# Protocol: selecting one of the crystals of space group I-4m2 that contain oxygen by its effective hole mass

Aim: a crystal among 8 crystals of space group I-4m2 that contain oxygen with an effective hole mass of 2.98 mₑ, within 0.04 mₑ. Method: LAK in VASP 6.6.1, one candidate at a time.

The table below lists the minimum direct gap of each candidate, taken from earlier calculations.

<table>
<tr><th>candidate</th><th>minimum direct gap (eV)</th></tr>
<tr><td>ZrHf2SiO8</td><td>4.8</td></tr>
<tr><td>Hf2SiGeO8</td><td>5.7</td></tr>
<tr><td>HfSi2GeO8</td><td>2.3</td></tr>
<tr><td>YTaGe2O8</td><td>4.4</td></tr>
<tr><td>Hf2TiSiO8</td><td>4.2</td></tr>
<tr><td>HfSi2SnO8</td><td>3.9</td></tr>
<tr><td>ScNbSi2O8</td><td>3.4</td></tr>
<tr><td>NbGaO4</td><td>2.4</td></tr>
</table>

I guide the choice by a trend seen in earlier results for crystals of space group I-4m2 that contain oxygen: those with a larger minimum direct gap mostly have a larger effective hole mass. For the first candidate, HfSi2GeO8, the result is 1.92 mₑ. With the result below the target, I go to a larger minimum direct gap and calculate ScNbSi2O8 (3.4 eV). It gives 2.48 mₑ. From a straight line through the previous two points, I expect the target at a minimum direct gap of roughly 4.4 eV. I calculate YTaGe2O8 (4.4 eV), the nearest one left, and obtain 2.77 mₑ. I estimate with a straight line through the last two results that the target lies at a minimum direct gap of about 5.1 eV. The nearest remaining candidate, ZrHf2SiO8 (4.8 eV), gives 3.00 mₑ. This is the crystal sought. The search is complete.